The question is at which pressure the density of ZnSe (zinc blende) reaches 5.35 g/cm³, within 0.03 g/cm³. I answered it with r2SCAN calculations in the unnamed plane-wave code. Runs are restricted to the following settings: -2, -1, 0, 0.9, 2.1, 4.5, 9, 15, 22.5 and 30 GPa.

I started at 0 GPa, which gives 5.27 g/cm³.

So far the value is too low. The next setting follows from the fact that pressure raises the density, which points to 4.5 GPa. Its result is 5.60 g/cm³.

From the last two runs, a linear estimate lands at about 1.09 GPa. At 0.9 GPa, the closest setting available, the result is 5.34 g/cm³.

The value is acceptably close to 5.35 g/cm³, so no further runs are needed.

The runs from the description above, listed in the order they were done:

| pressure (GPa) | density (g/cm³) |
|---|---|
| 0 | 5.27 |
| 4.5 | 5.60 |
| 0.9 | 5.34 |